Searching crystals of space group P-3m1 for a target maximum zone-centre phonon frequency without LO shift

The goal is a maximum zone-centre phonon frequency without LO shift of 521 cm⁻¹, within 20 cm⁻¹, among 9 crystals of space group P-3m1. We calculate candidates one by one with PBEsol in SIESTA 5.4.2.

The table below lists the bulk modulus of each candidate from earlier calculations.

| candidate | bulk modulus (GPa) |
|---|---|
| YSc2N3 | 192 |
| LiAg2 | 75 |
| BaPb2As2 | 37 |
| CdAuSn2 | 69 |
| TiMoN2 | 341 |
| CaMg2Sb2 | 43 |
| HfMoN2 | 315 |
| SrAg2Se2 | 57 |
| Y2O3 | 150 |

We choose candidates using a trend from earlier results for crystals of space group P-3m1: where the bulk modulus is higher, the maximum zone-centre phonon frequency without LO shift is mostly higher.

We start with LiAg2, which gives 384 cm⁻¹. The result is too low. Next comes Y2O3, whose bulk modulus is higher at 150 GPa, and it yields 508 cm⁻¹. That makes this crystal the one we want, and we stop here.